# Which of the crystals of space group Pm that contain phosphorus has the wanted band gap

The search covers 8 crystals of space group Pm that contain phosphorus. Goal: a band gap of 0.771 eV, within 0.050 eV. Each candidate is run separately with PBE+D4 in CP2K 2026.2. These calculations used structures already relaxed with PBEsol.

For all candidates, the mean atomic mass is available beforehand:

| candidate | mean atomic mass (u) |
|---|---|
| Al3InAs3P | 56 |
| GaIn5Sb3As2P | 99 |
| GaIn5Sb3P3 | 92 |
| AlGaIn6P8 | 65 |
| Al3In3Sb5P | 89 |
| GaIn5Sb3AsP2 | 95 |
| Al3InP4 | 40 |
| Al5Ga2InAs6P2 | 56 |

Earlier results for crystals of space group Pm that contain phosphorus show that a higher mean atomic mass mostly goes with a smaller band gap. This guides the choice.

To begin, Al3In3Sb5P was calculated. It gives 0.000 eV.

To bring the value up, the next candidate has a lower mean atomic mass: AlGaIn6P8 (65 u). It returns 0.796 eV.

Done in two runs: this crystal is the one that was looked for.